# Locating the biaxial strain in the (0001) plane at which NaInO2 (R-3m) reaches a target Debye temperature

The question is which biaxial strain in the (0001) plane brings the Debye temperature of NaInO2 (R-3m) to 440.97 K, within 1.00 K. Calculations with PBEsol in Quantum ESPRESSO 7.5 answer it. Runs are available only at 0, +1.2, +2.4 and +3.6 %.

First run, at 0 %: 459.22 K. Run one sat at the edge of the available settings and came out too high. With one side left to search, +2.4 % is next. Result: 440.87 K.

This meets the target of 440.97 K within tolerance, so no further runs are needed. The interpolated setting for exactly 440.97 K is about +2.39 %.